Which of 11 crystals that contain calcium has a band gap of 2.1 eV, to within 0.2 eV? The band gap is obtained candidate by candidate from PBEsol+D3(BJ) calculations in SIESTA.

The table below lists the volume per atom of each candidate, taken from earlier calculations.

```
candidate         volume per atom (Å³)
CaMg2As2 (P-3m1)                 22.20
CaO (rock salt)                  13.24
Ca3AsPO8 (R3m)                   11.65
Ca3P2O8 (R-3m)                   10.99
Ca2IN (R-3m)                     21.23
CaTe (rock salt)                 29.94
CaCdS2O8 (Amm2)                  12.12
CaMgS2 (P4/mmm)                  19.55
CaSO4 (F-43m)                    25.17
Ca2MgO3 (P-3m1)                  11.92
Ca3As2O8 (R-3m)                  12.25
```

Earlier results for crystals that contain calcium show that those with a larger volume per atom mostly have a smaller band gap. This trend guides the choice of candidates.

Ca3AsPO8 is taken first and gives 4.2 eV.

Since the result is too high, Ca2IN is chosen next for its larger volume per atom (21.23 Å³). Its calculation yields 2.1 eV.

After two runs, the search ends with Ca2IN, whose value of 2.1 eV meets the target.